The ionisation energy of films with (110) faces and a search for a set value

Which of 10 films with (110) faces has an ionisation energy of 7.594 eV, within 0.100 eV? The ionisation energy is calculated with PBEsol in Quantum ESPRESSO, one candidate at a time. From earlier calculations, the candidates have the following mean nearest-neighbour distances:

```
candidate     crystal structure    film  mean nearest-neighbour distance (Å)
ZrTiO4(110)                C2/m   3.6 Å                                 1.88
K2SiF6(110)               Fm-3m   5.7 Å                                 1.92
CaTe(110)             rock salt   8.9 Å                                 3.05
MgV2O6(110)                C2/m  13.0 Å                                 1.73
InCuTe2(110)              I-42d   8.7 Å                                 2.58
HfTiO4(110)                C2/m  10.9 Å                                 1.90
Si2N2O(110)              Cmc2_1   9.4 Å                                 1.66
Zn2CdO3(110)             I4/mmm   4.5 Å                                 2.11
CaC2(110)                I4/mmm  13.5 Å                                 1.69
SrCaPCl(110)             P4/mmm   6.1 Å                                 2.85
```

Earlier results for films with (110) faces show that those with a larger mean nearest-neighbour distance mostly have a lower ionisation energy. This guides the choice of the next candidate.

The calculation for HfTiO4(110), the first candidate, gives 7.301 eV. This is too low, so the next candidate has a smaller mean nearest-neighbour distance: ZrTiO4(110), at 1.88 Å. It gives 7.598 eV. This crystal is the one sought, and the search ends.